We have 13 barium-doped crystals and want the one whose substitution energy is 1.1 eV, give or take 0.2 eV. Using PBE in VASP, we compute the substitution energy candidate by candidate. From earlier calculations we already know the change in volume per atom of each candidate:

```
candidate  crystal structure                      defect  change in volume (%)
CsHF2                 I4/mcm  Ba-doped, cell of 32 atoms                 2.159
Rb                       bcc  Ba-doped, cell of 32 atoms                -1.128
KNaTiF6                F-43m  Ba-doped, cell of 36 atoms                 0.551
LaRu2P2               I4/mmm  Ba-doped, cell of 25 atoms                 2.509
ZrFe2PbO6                 R3  Ba-doped, cell of 40 atoms                 0.826
La4Y2O9                 P3m1  Ba-doped, cell of 45 atoms                 1.183
SrPt2            cubic Laves  Ba-doped, cell of 24 atoms                 0.788
CsKF2                 P4/mmm  Ba-doped, cell of 32 atoms                 1.513
Rb4Au7Sn2               R-3m  Ba-doped, cell of 26 atoms                -0.538
Sr2TiRuO6             P4/mmm  Ba-doped, cell of 40 atoms                 0.840
LaNdH6                  R-3m  Ba-doped, cell of 32 atoms                 4.132
Sr2LaFeO6                R-3  Ba-doped, cell of 30 atoms                 1.114
Y2TaNbO8                  C2  Ba-doped, cell of 24 atoms                 7.429
```

Earlier results give a guide for barium-doped crystals: when the change in volume per atom is larger, the substitution energy is mostly higher as well.

First up is Ba-doped Y2TaNbO8, with a substitution energy of 5.2 eV. Too high, so we move to a smaller change in volume per atom and try Ba-doped LaNdH6 (4.132 %), which gives 1.9 eV. The last two results, joined by a straight line, suggest a change in volume per atom of about 3.333 %. Nearest among the rest is Ba-doped LaRu2P2 with 2.509 %, and it comes out at 1.0 eV. That is within the tolerance, so the search is over.